The aim is to identify the pressure for which AlB3N4 (Pmm2) exhibits a minimum direct gap of 4.08 eV within 0.01 eV. The calculations employ HSE06 as implemented in VASP. The crystal structures entering these calculations had been optimized with PBE+D3(BJ). The available runs are restricted to settings of 0, 2, 4 and 8 GPa.

At 0 GPa, the first result is 4.27 eV. A result that is too high at the outermost setting leaves only one direction open. The subsequent run therefore used 4 GPa, for which the value was 4.09 eV. The result agrees with the target of 4.08 eV within the tolerance, which concludes the search.